Which of 12 crystals of space group Imm2 that contain oxygen comes to a minimum direct gap of 3.915 eV, give or take 0.100 eV? To find out, mBJ calculations in VASP 6.6.1 are run for one candidate at a time. Atomic positions and cells were taken from a prior relaxation with PBEsol. What is known beforehand is the mean atomic mass of each candidate, as given below.

```
candidate     mean atomic mass (u)
ZrTiPb2O6                     64.9
LuScAl2O6                     37.0
Si2SnCO8                      26.2
Zn2CdSnO4                     53.2
Mg2Zn3O5                      32.5
AlBi3O6                       75.0
ZrHfTi2O8                     41.1
TiSnPb2O6                     67.7
Ta2Sn2Pb4O13                  77.9
HfSi2GeO8                     36.3
LaScAl2O6                     33.4
YScAl2O6                      28.4
```

Among crystals of space group Imm2 that contain oxygen, a higher mean atomic mass has generally gone together with a smaller minimum direct gap in earlier results, which helps to decide which candidate to try.

The crystal TiSnPb2O6 comes first, and its minimum direct gap turns out to be 2.966 eV. The value is too low, which points to a lower mean atomic mass. The next choice, ZrHfTi2O8 at 41.1 u, yields 3.469 eV. As the result is too low, the search moves to a lower mean atomic mass and takes Mg2Zn3O5 (32.5 u), which comes out at 3.210 eV. Contrary to the rule of thumb, Mg2Zn3O5 took the result further from the target, which shows that the mean atomic mass does not decide the matter alone. The search goes on. To bring the result up, a crystal with a lower mean atomic mass is needed, and Si2SnCO8, with a mean atomic mass of 26.2 u, gives 3.962 eV. The value is close enough to the target of 3.915 eV, so the search ends with this crystal.